Which of these 8 crystals that contain indium has a shear modulus of 64.74 GPa, within 2.00 GPa? We find out by running SevenNet-0 in SevenNet on one candidate at a time.

We know the mean nearest-neighbour distance of every candidate from earlier calculations. The table shows them.

```
candidate          mean nearest-neighbour distance (Å)
Al2In2SbAs3 (R3m)                                 2.57
InCu2Sb (Pmn2_1)                                  2.63
AlInGeSnO6 (R3)                                   1.99
Mg2Al3InO8 (Cm)                                   1.93
Mg3In2SiO8 (Cm)                                   1.92
AlGaIn2Se6 (Cm)                                   2.55
GaIn3As4 (P-43m)                                  2.58
In5AsP4 (Imm2)                                    2.58
```

For crystals that contain indium, earlier results tell us something useful: when the mean nearest-neighbour distance is larger, the shear modulus is mostly lower. So we let the mean nearest-neighbour distance steer the search. Our first calculation, for In5AsP4, gives a shear modulus of 26.88 GPa. Too low. We move to a smaller mean nearest-neighbour distance and take Mg2Al3InO8, whose mean nearest-neighbour distance is 1.93 Å. It gives 63.97 GPa. That is the one we want, so we stop the search after two runs.